Goal: the biaxial strain in the (0001) plane where FeCl2 (R-3m)'s volume per atom comes to 20.738 Å³, within 0.030 Å³. Calculations are done with rev-vdW-DF2 in VASP. The available settings are -0.75, 0, +0.75 and +1.5 %, and no others.

Start at 0 %. The result is 20.331 Å³. So far the value is too low. Since stretching a crystal usually gives it more volume, we move to +0.75 %. The result is 20.535 Å³. A linear estimate from the last two runs gives about +1.50 %. The closest setting we can use is +1.5 %. The result is 20.740 Å³. This meets the target 20.738 Å³. No further runs are needed.